## Finding the pressure at which TaCo3 (R-3m) has the desired volume per atom

The task is to find the pressure that gives TaCo3 (R-3m) a volume per atom of 12.016 Å³ within 0.040 Å³. Each run is an EAM calculation in LAMMPS. Calculations can only be done at 0, 5, 10 and 15 GPa.

The first run, at 0 GPa, gives 12.258 Å³. So far the value is too high. The next setting follows from the fact that pressure lowers the volume per atom, which points to 5 GPa. Its result is 12.000 Å³. With this result inside the tolerance, the search is complete after two runs.